Suppose we need ZrHf2S6 (C2/m) with a minimum direct gap of 0.81 eV, within 0.01 eV. Which biaxial strain in the (001) plane achieves this? Calculations with LDA in SIESTA 5.4.2 will tell. These values were computed on structures relaxed beforehand with PBE+D3(BJ). Calculations are available only at the following settings: -3, -1.5, 0, +1.5 and +3 %.

To start, we try 0 %, which gives 0.85 eV.

One run cannot show whether to increase or decrease the setting, and the value is too high. At -1.5 % we obtain 0.81 eV. This is within the tolerance, so the search ends.